## Searching crystals of space group P1 that contain selenium for a wanted density

Among 11 crystals of space group P1 that contain selenium, we looked for one with a density of 7.39 g/cm³, within 0.10 g/cm³. The density was calculated with r2SCAN in the unnamed code, candidate by candidate. The mean atomic mass was already known for every candidate. It is listed below.

```
candidate       mean atomic mass (u)
AlGaIn2Se3S3                    65.9
Ga2CuAgTe3Se                    96.6
Na2H6SeSO10                     16.2
GaAg2BTe3Se                     94.8
Zn4Cd8Te4Se5S3                  90.1
Hf3TiSe8                       101.3
Li8Se3SO16                      20.7
MgZnCd6Hg2Se10                  97.8
Zn4Cd8Te4Se3S5                  86.2
GaAg2BSeS3                      58.9
GaInAg2TeSe3                    95.6
```

The choice followed earlier results for crystals of space group P1 that contain selenium. In these, the density was mostly higher where the mean atomic mass was higher.

We started with Li8Se3SO16. It gave 2.75 g/cm³. This was too low. We picked Hf3TiSe8, with a higher mean atomic mass of 101.3 u. The result was 7.38 g/cm³. This was the crystal we were looking for. The search stopped.